For 15 crystals of space group P4/mmm, a density of 3.98 g/cm³ is sought, within 0.20 g/cm³. One candidate at a time is calculated, using revPBE in SIESTA 5.4.2.

For each candidate, the mean atomic mass is known in advance. The values are as follows.

| candidate | mean atomic mass (u) |
|---|---|
| ReWO6 | 58.3 |
| Ba2ZrSnO6 | 58.1 |
| InNi6Sn | 73.2 |
| ZnNiRu2 | 81.6 |
| HfTaC2 | 95.9 |
| Mg2NiAu | 76.1 |
| TaCrC2 | 64.2 |
| AlRuBi2O6 | 64.2 |
| Cd2SeS | 84.0 |
| Ba2ZrNbO6 | 55.5 |
| Nb2SiN | 57.0 |
| TiTaC2 | 63.2 |
| Al2Cu | 39.2 |
| ZrTaC2 | 74.0 |
| HfTiPb2O6 | 73.7 |

The choice is guided by earlier results for crystals of space group P4/mmm. In these, a higher mean atomic mass mostly went with a higher density. The first choice is TaCrC2, with a result of 10.18 g/cm³. Too high a value is found. Next comes Al2Cu, whose mean atomic mass is lower, at 39.2 u. The result is 3.88 g/cm³. The target of 3.98 g/cm³ is met by this crystal. The search stops here.